The biaxial strain in the (010) plane at which the band gap of Li4TeO5 (P-1) comes to 2.788 eV, within 0.008 eV, is sought. Calculations were performed with PBE in CP2K. All calculations were performed on structures previously relaxed with PBEsol. No settings other than -4.5, -3, -1.5 and 0 % were considered in the calculations.

A first run is made at 0 %. It gives 2.676 eV. The extreme setting used first gave too low a value. Consequently, only the settings on one side were left to be tried, and the run with -1.5 % followed, yielding 2.739 eV.

The target is estimated at about -2.7 % by a straight line through the two latest runs. The nearest setting that can be used is -3 %, and it gives 2.792 eV. The deviation from the target is within the tolerance. The search was therefore closed.

The runs are summarized in the following table in the order in which they were made.

```
strain (%),band gap (eV)
0,2.676
-1.5,2.739
-3,2.792
```